At which biaxial strain in the (001) plane does the minimum direct gap of Zn2SeS (P-4m2) reach 2.559 eV within 0.006 eV? Determined by calculations with HSE06@PBE in GPAW. Crystal structures relaxed with r2SCAN before these calculations. Runs are possible only at 0, +0.75, +1.5 and +2.25 %.

Starting at 0 %, the result is 2.679 eV. +1.5 % is tried next, as the first run, made at the outermost setting, came out too high and left settings on one side only. Result: 2.624 eV. Moving further the same way, to +2.25 %, gives 2.557 eV. The search is complete after three runs, as this result lies within tolerance. Interpolating between runs gives about +2.228 % for exactly 2.559 eV.

Runs in chronological order:

| strain (%) | minimum direct gap (eV) |
|---|---|
| 0 | 2.679 |
| 1.5 | 2.624 |
| 2.25 | 2.557 |